This search looks for the strain along [11-20] under uniaxial stress that gives MoSe2 (R3m) a volume per atom of 19.542 Å³, allowing 0.020 Å³. All runs are done in SIESTA 5.4.2 with LDA. Runs are possible only at the following settings: -3, -2, -1 and 0 %.

The first run, at 0 %, gives 19.639 Å³. So far the result is too high. It is known that stretching a crystal usually gives it more volume. The next setting is therefore -1 %, and it yields 19.531 Å³.

This meets the target of 19.542 Å³ within the tolerance, and the search is complete after two runs. Interpolation between the runs places an exact value of 19.542 Å³ at about -0.90 %.